## Finding the biaxial strain in the (001) plane that gives Ba2SrTi3O9 (Cmmm) the wanted density

Using MACE-MPA-0 in MACE, I search for the biaxial strain in the (001) plane at which the density of Ba2SrTi3O9 (Cmmm) equals 5.54 g/cm³, within 0.01 g/cm³. For this question, I am limited to -2, -1, 0, +1 and +2 %.

At 0 % the calculation gives 5.61 g/cm³. My result is too high at this point. Since stretching a crystal usually lowers its density, the next setting should be +1 %. It gives 5.54 g/cm³. With 5.54 g/cm³ at +1 %, the target of 5.54 g/cm³ is met after two runs.